Which biaxial strain in the (001) plane gives Y3NbO7 (Cmcm) a volume per atom of 13.48 Å³, within 0.02 Å³? Runs with r2SCAN in the unnamed code settle it. Runs are possible only at the following settings: 0, +0.8, +1.6 and +2.4 %.

A run at 0 % yields 13.05 Å³.

The current value is too low. It is known that stretching a crystal usually gives it more volume. This points to +1.6 %, and the run there gives 13.34 Å³.

The last two results, joined by a straight line, hit the target at about +2.37 %. A run at +2.4 %, the nearest setting, gives 13.49 Å³.

That result is close enough to 13.48 Å³. The search stops after three runs.